A target ionisation energy among films with (010) faces

The task is to pick from 9 films with (010) faces the one whose ionisation energy is 3.536 eV, to within 0.200 eV. Each candidate in turn is calculated with HSE06, using Quantum ESPRESSO. Before these calculations, each structure was relaxed with r2SCAN.

Each candidate's band gap, taken from earlier calculations:

```
candidate,crystal structure,film,band gap (eV)
NaHS(010),P2_1/m,9.0 Å,4.21
TiSiO4(010),Cmmm,12.6 Å,2.62
CaC2(010),C2/c,8.2 Å,3.43
Sr2PdO3(010),Immm,4.0 Å,2.11
La3SiI5(010),P-1,8.7 Å,1.00
Sr3P4(010),Fdd2,4.3 Å,2.00
CsCN(010),Amm2,11.5 Å,5.96
YScO3(010),P2_1/m,7.5 Å,4.49
TiO2(010),Pbca,13.8 Å,3.82
```

A guide for films with (010) faces: when the band gap is larger, the ionisation energy is mostly higher. Earlier results show this.

1. Sr2PdO3(010) is tried first. Its ionisation energy is 4.258 eV.
2. The result exceeds the target, so a smaller band gap is needed. Sr3P4(010) has 2.00 eV and gives 3.561 eV.

That matches the target of 3.536 eV. The search ends here.